Which biaxial strain in the (0001) plane sets the density of HfSeS (P3m1) to a given value

For HfSeS (P3m1), I searched for the biaxial strain in the (0001) plane that gives a density of 6.985 g/cm³ within 0.010 g/cm³, using MACE-MPA-0+D3(BJ) in MACE. There are no runs outside -1, -0.5, 0, +0.5 and +1 %, so intermediate settings cannot be checked.

At 0 % the result is 7.047 g/cm³. The last value is too high, and stretching a crystal usually lowers its density. The next setting is therefore +0.5 %, with a result of 6.991 g/cm³. That is within the tolerance of the target, so the search stops here after two runs.